Among 13 crystals of space group P2/m, one with a shear modulus of 71.65 GPa (tolerance 4.00 GPa) is sought. Candidates are calculated one after the other with MACE-MPA-0 in MACE. For each candidate, the mean nearest-neighbour distance is already known from previous calculations. The values are:

\begin{tabular}{lr}
\hline
candidate & mean nearest-neighbour distance (Å) \\
\hline
ZrHfNb2O8 & 2.186 \\
LiMgGa2 & 2.831 \\
FeNiS4 & 2.219 \\
GaIn3Cu4O8 & 1.931 \\
SiSn3O8 & 1.955 \\
La2Fe3Ru3Si4 & 2.522 \\
Mn2Fe3Ni5 & 2.523 \\
Hf2TiCrN4 & 2.164 \\
TiMo3N4 & 2.153 \\
Hg4Te2SeS & 2.929 \\
K6BrCl5 & 3.204 \\
Hf2TiWN4 & 2.186 \\
AgAuRh2 & 2.792 \\
\hline
\end{tabular}

Earlier results for crystals of space group P2/m show that those with a larger mean nearest-neighbour distance mostly have a lower shear modulus. This guides the choice of the next candidate.

A first calculation, for Hf2TiWN4, yields 105.60 GPa.

This is too high, so a crystal with a larger mean nearest-neighbour distance is next: La2Fe3Ru3Si4, whose mean nearest-neighbour distance is 2.522 Å. It gives 57.90 GPa.

That is below the target, so we choose FeNiS4, whose mean nearest-neighbour distance of 2.219 Å is smaller. It gives 74.19 GPa.

The search is complete after three runs, with this crystal as the result.